# Finding the strain along [0001] under uniaxial stress at which Si7Ge (R3m) reaches a given transverse strain

In this exercise we look for the strain along [0001] under uniaxial stress at which Si7Ge (R3m) has a transverse strain of -0.374 %, within 0.040 %. The calculations are done with PET-OMat-S in UPET 0.3.1. Runs are available only at -3, -1.5, +1.5 and +3 %, and no intermediate settings may be used.

At +1.5 %, the starting point, the result is -0.244 %.

So far the value is too high. Since a crystal that is stretched in one direction usually shrinks across it, the next setting should lie on the side that corrects this, and we therefore try +3 %, which gives -0.463 %. The target of -0.374 % falls between the results for +1.5 % and +3 %, two neighbouring settings, and neither of these results lies within the tolerance. The nearer is +3 %, at -0.463 %. If the result changed linearly between the two settings, the target would be reached at about +2.4 %.